To find which of 10 crystals of space group Amm2 that contain nitrogen has a density of 16.0 g/cm³ within 0.5 g/cm³, calculations with r2SCAN in VASP 6.6.1 were carried out candidate by candidate. The mean atomic mass of each candidate is already known and is listed below.

| candidate | mean atomic mass (u) |
|---|---|
| Al8SiCS2N4 | 24 |
| Sc3Al2GaN6 | 29 |
| Ta5NbC3N3 | 90 |
| Ta3V2N5 | 71 |
| B4PN3 | 15 |
| Ga3AlN4 | 37 |
| YSc2In2N5 | 48 |
| Ru3CN2 | 57 |
| TaW2N3 | 98 |
| TaW3N4 | 99 |

Earlier results for crystals of space group Amm2 that contain nitrogen show that those with a higher mean atomic mass mostly have a higher density. This relation was used to guide the choice of candidates.

First, Ta5NbC3N3 was calculated, yielding a density of 12.6 g/cm³. Too low a result led to the choice of a crystal with a higher mean atomic mass, namely TaW3N4 (99 u), which yielded 15.9 g/cm³. This crystal is thus the one that was looked for, and no further candidates were calculated.